# Search for a given Debye temperature among crystals of space group I2_12_12_1

The question was which of 12 crystals of space group I2_12_12_1 had a Debye temperature of 374.76 K, within 7.00 K. The Debye temperature was calculated for one candidate at a time with PBEsol in the unnamed code.

Below, the already known mean atomic mass is listed for every candidate.

```
candidate  mean atomic mass (u)
MgPbAsP                   84.35
PNO                       20.33
AlAgTeSe                  85.36
MgGeAsP                   50.71
SbNO                      50.59
CdAsP                     72.77
CdSnAsP                   84.25
MgSnAsP                   62.23
MgSiAsP                   39.57
ZnSiSbAs                  72.54
ZnSnAsP                   72.50
ZnGeSbP                   72.69
```

Earlier results for crystals of space group I2_12_12_1 showed that those with a higher mean atomic mass mostly had a lower Debye temperature, and this guided the choice of candidates.

For the first candidate, CdAsP, the result was 249.55 K. The result was too low, so a crystal with a lower mean atomic mass was taken next: MgGeAsP, whose mean atomic mass is 50.71 u. It gave 320.73 K. From the last two results, a straight line gave a mean atomic mass of about 33.97 u for the target. MgSiAsP, at 39.57 u, was the nearest remaining crystal and gave 372.32 K. With this result the crystal sought was found, and no further candidates were calculated.